We want the maximum zone-centre phonon frequency without LO shift of GaSbTeSe2 (single layer) to be 187.18 cm⁻¹, give or take 1.00 cm⁻¹. The setting we change is the biaxial strain in its plane. Each run is a PBE calculation in VASP. The calculations can be done at 0, +1.5, +3 and +4.5 %. No other settings are available.

The first run, at +1.5 %, gives 202.81 cm⁻¹. That is too high. One run does not tell us which way to go, so we try a second setting, 0 %. It gives 209.50 cm⁻¹. From the last two runs, a linear estimate puts the target at about +5.0 %. We take +4.5 %, the closest available. It gives 186.87 cm⁻¹. The search ends here, after three runs, since this result meets the target within the tolerance.